We look for a crystal with an ionisation energy of 6.38 eV, allowing 0.08 eV, among 11 films with (11-20) faces. One candidate at a time is calculated with LDA in SIESTA. All structures were first relaxed with PBEsol. Only then were the listed properties calculated, with a different method. The table below lists the band gap of each candidate, taken from earlier calculations.

| candidate | crystal structure | film | band gap (eV) |
|---|---|---|---|
| CaAl2Si2(11-20) | P-3m1 | 4.1 Å | 0.7 |
| GaAlAs2(11-20) | R3m | 10.1 Å | 0.8 |
| AlInTeC(11-20) | R3m | 5.8 Å | 0.3 |
| SnPbSeS(11-20) | R3m | 8.4 Å | 0.9 |
| GaAlP2(11-20) | P3m1 | 5.8 Å | 1.1 |
| In5As3P2(11-20) | R3m | 4.2 Å | 1.6 |
| Al2SbAs(11-20) | R3m | 4.2 Å | 1.7 |
| Si2GeSn(11-20) | P3m1 | 6.1 Å, H-capped | 2.0 |
| Si3Ge2Sn(11-20) | P3m1 | 8.0 Å, H-capped | 1.1 |
| Al2O3(11-20) | R3m | 4.5 Å | 2.8 |
| BaSrZnAs2(11-20) | P3m1 | 6.6 Å | 1.0 |

For films with (11-20) faces, previous results suggest a simple guide: where the band gap is larger, the ionisation energy is mostly higher as well. The candidates are picked with this in mind.

1. We begin with SnPbSeS(11-20). Its ionisation energy comes out as 4.59 eV.
2. The result falls short, and the next choice is Si2GeSn(11-20), whose band gap of 2.0 eV is larger. It yields 5.17 eV.
3. The value is too low. A larger band gap should help, so Al2O3(11-20) (2.8 eV) is next. Its result is 6.76 eV.

After three runs, the search ends without a match. The results so far and the rule that guided the search place the wanted crystal at a band gap between 2.0 eV and 2.8 eV, yet none of the untried candidates falls in that range. The closest result was that of Al2O3(11-20), at 6.76 eV.